### Finding the share of Zn replaced by Cd at which MgZnO2 (Pm) reaches a target lattice parameter c

Using MACE-MPA-0 in MACE, I look for the share of Zn replaced by Cd at which MgZnO2 (Pm) reaches a lattice parameter c of 8.30 Å, within 0.03 Å. Available settings: 0, 33.3, 66.7 and 100 %. Calculations at other settings are not possible.

I start at 100 % and obtain 8.56 Å. My first run used the setting at one end of the range, and its result came out too high. That leaves only settings on one side, so I ran 33.3 % next, which gives 8.18 Å. A straight line through the last two runs reaches the target at about 54 %. The nearest available setting is 66.7 %, which gives 8.32 Å. This meets the target within the tolerance, which ends the search after three runs.